Finding the pressure that gives ZnO (zinc blende) a chosen Debye temperature

The question now is at which pressure the Debye temperature of ZnO (zinc blende) reaches 321 K, to within 3 K. I answer it with PBEsol calculations in Quantum ESPRESSO 7.5. For this question I work with the settings 0, 3, 6, 9 and 12 GPa only, because those are the ones at which a run can be done.

At 0 GPa I obtain 384 K. My first run used a setting at one end of the range, and the value came out too high. That leaves settings on one side only, so I try 3 GPa next, which gives 370 K. Drawing a straight line through the last two results, I expect the target near 13.5 GPa. I take the closest available setting, 12 GPa, and get 322 K. This is close enough to the target of 321 K, and the search ends after three runs.